## Searching crystals that contain iodine for a target band gap

This search covers 11 crystals that contain iodine. The goal is a band gap of 0.811 eV, within 0.070 eV. Each candidate is calculated in turn with PBE in VASP 6.6.1.

Each candidate has a known formation energy from previous calculations. The table shows these values.

| candidate | structure | formation energy (eV/atom) |
|---|---|---|
| Mg4Cd2P2ICl5 | I4/mmm | -1.04 |
| V2SeI2O | P4mm | -0.93 |
| Li3Sc2AlAs3I3 | P31m | -0.93 |
| Ag2IBr | P4/nmm | -0.33 |
| NiAgAsI | R3m | 0.02 |
| KSnI3 | cubic perovskite | -0.95 |
| Na2HgSI | P4/mmm | -0.83 |
| SnIBr | P4/nmm | -0.64 |
| Cs4Sn3PbI12 | I4/m | -1.09 |
| Cs2Pb2I3Br3 | Pmm2 | -1.26 |
| NaCaLaI6 | P312 | -1.60 |

For crystals that contain iodine, earlier data link formation energy and band gap in opposite directions. A higher formation energy mostly comes with a smaller band gap. The search follows this link.

Candidate one is V2SeI2O. Its calculated band gap is 0.000 eV.

This lies below the target. Next is Cs2Pb2I3Br3, whose formation energy is lower, at -1.26 eV/atom. Its result is 1.674 eV.

A straight line through the last two results puts the target at a formation energy of about -1.09 eV/atom. Of the crystals left, Cs4Sn3PbI12 comes nearest, with -1.09 eV/atom. It gives 0.855 eV.

This crystal is the one that was searched for.